**Searching crystals of space group Pmn2_1 for a chosen electronic permittivity**

We look for a crystal among 14 crystals of space group Pmn2_1 with an electronic permittivity of 4.46, to within 0.10. Each candidate is calculated separately, using PBEsol in the unnamed plane-wave code. Earlier calculations have already provided the band gap of these candidates. They are listed here.

```
candidate  band gap (eV)
Li3VO4               4.1
AlHO2                6.0
LuHO2                4.4
InHO2                2.0
SiCN2                1.4
Li3PO4               6.0
ZrGeO4               2.0
ZnAu2SiS4            1.3
YHO2                 4.9
Li2CdGeS4            2.3
Li3TaO4              5.2
Zn2SeS               1.5
HfGeO4               2.1
Mg2SeS               2.7
```

Earlier results for crystals of space group Pmn2_1 show that those with a larger band gap mostly have a lower electronic permittivity. This guides which candidate to try next.

1. For the first candidate, HfGeO4, the calculation gives 4.80.
2. The result is above the target. We move to a crystal with a larger band gap, Mg2SeS at 2.7 eV, and obtain 4.47.

Since this matches 4.46 within the tolerance, the search ends with this crystal.